The aim here is to find the strain along [0001] under uniaxial stress at which the band gap of WMoTe4 (P-3m1) reaches 0.712 eV within 0.001 eV, using LDA calculations in GPAW. The crystal structures used here had been relaxed beforehand with rev-vdW-DF2. Runs are available at -2, -1, 0, +1 and +2 % and at no other settings, which means the setting in question can only be one of these.

The initial run is made at -1 % and gives 0.668 eV.
As the result is too low and the direction of change is not yet known, the next run is placed at +1 %, which yields 0.712 eV.
Since the value is within the tolerance, the search ends at this run, having used two runs in total.